At what biaxial strain in the (001) plane does the minimum direct gap of Sc2AlInN4 (P2/m) reach 1.496 eV, within 0.006 eV? Calculations with PBE in FLEUR answer this. The geometries come from an earlier relaxation with LDA. Calculations can be done for -1.5, -1, -0.5 and 0 % and for no other setting.

The first run, at -1.5 %, gives 1.409 eV. The result is too low, and the first run sat at the edge of the range. So only one direction is left. Running -1 % gives 1.446 eV. A linear estimate from the last two points gives about -0.32 %. We run the closest available setting, -0.5 %, and get 1.482 eV. The direction was right, the step too small. Next is 0 %, which gives 1.514 eV. No available setting works. The results for -0.5 % and 0 % straddle the target of 1.496 eV, yet neither is within the tolerance. We report -0.5 %, which gives 1.482 eV. A linear estimate places the target at about -0.28 %.